### Solving for the strain along [100] under uniaxial stress at which Cs2GeSnI6 (P4/m) reaches a target volume per atom

At which strain along [100] under uniaxial stress does the volume per atom of Cs2GeSnI6 (P4/m) come to 42.78 Å³, within 0.03 Å³? We answer this with PBEsol calculations in VASP. The search is limited to the settings -3, -2, -1 and 0 %.

The first run is at 0 %. It gives 42.87 Å³. The value so far is too high. We know that stretching a crystal usually gives it more volume. The next setting is therefore −2 %. It gives 42.56 Å³. Draw a straight line through the last two points. It meets the target near −0.6 %. At −1 %, the closest setting, we get 42.72 Å³. The search ends without a match. Neighbouring settings −1 % and 0 % bracket the target 42.78 Å³. Both results lie outside the tolerance. Setting −1 % comes closest, with 42.72 Å³. Interpolating between the two gives about −0.6 %.